I tried to determine the pressure at which ThLi2N2 (P-3) reaches a mean nearest-neighbour distance of 2.07 Å, allowing a deviation of 0.01 Å. All runs were done with PBEsol in the unnamed plane-wave code. The settings available to me were 0, 3, 6 and 9 GPa, and no others.

My first run, at 0 GPa, gave 2.10 Å. The value so far was too high. Since pressure usually brings the atoms closer together, I moved to 6 GPa, which gave 2.05 Å. I drew a straight line through my last two results, which crosses the target near 3.6 GPa. The nearest setting available was 3 GPa, giving 2.08 Å. That is close enough to the target of 2.07 Å, and the search ended after three runs.